Among 13 crystals of space group Cmmm, which one has a volume per atom of 15.9 Å³, within 0.3 Å³? Calculations with MACE-MPA-0 in MACE check one candidate at a time.

Known values of the mean atomic mass for all candidates:

| candidate | mean atomic mass (u) |
|---|---|
| HfMoSe4 | 98.4 |
| Mn3GaCo4 | 58.8 |
| LiNb2O5 | 34.1 |
| NaLiNb2O6 | 31.2 |
| NbRu | 97.0 |
| Zr2SnPb3O9 | 71.1 |
| FeIr2Sn3 | 132.7 |
| Al3Ag | 47.2 |
| NbCo2Mo | 76.7 |
| TaNbAl2O8 | 38.0 |
| Cu3Ir | 95.7 |
| YTaO4 | 55.6 |
| TaWGe4 | 109.2 |

Earlier results for crystals of space group Cmmm help here. In these, the volume per atom is mostly larger when the mean atomic mass is higher.

We begin with TaNbAl2O8 and get 10.7 Å³. This is too low, so we need a higher mean atomic mass. NbCo2Mo has 76.7 u. Its result is 13.7 Å³. A linear estimate from the last two results gives a mean atomic mass of about 105.1 u. The closest remaining candidate is TaWGe4 (109.2 u). Its result is 15.9 Å³. The result meets 15.9 Å³. This is the crystal we sought, found after three runs.